The task is to find, among 12 crystals that contain tellurium, one with a density of 3.4 g/cm³, give or take 0.1 g/cm³. Each candidate is calculated in turn with WC in SIESTA 5.4.2. We already know the mean atomic mass of all candidates. Here it is:

```
candidate      structure  mean atomic mass (u)
Mg3TeSe2            P3m1                    60
BaCuTeF           P4/nmm                    87
AlAgTe2             P3m1                    98
ZnBeTeSe            P3m1                    70
ZnHg2TeSe2          Immm                   125
Mn2Zn2Te3Se         P3m1                    88
GeTe           rock salt                   100
ZnTe         zinc blende                    96
Ge3TeSeS              Cm                    76
AgInTe2            I-42d                   119
FeTe2               Pnnm                   104
Mg3ZnCd2Te6           Cm                    94
```

The choice of candidates draws on a trend seen in crystals that contain tellurium. There, a higher mean atomic mass mostly goes with a higher density.

1. The first calculation is for BaCuTeF. It yields 6.6 g/cm³.
2. The result is too high. The next pick is Mg3TeSe2, with a lower mean atomic mass of 60 u. It returns 3.4 g/cm³.

It lies within the tolerance, so this is the crystal that was sought. The search took two runs.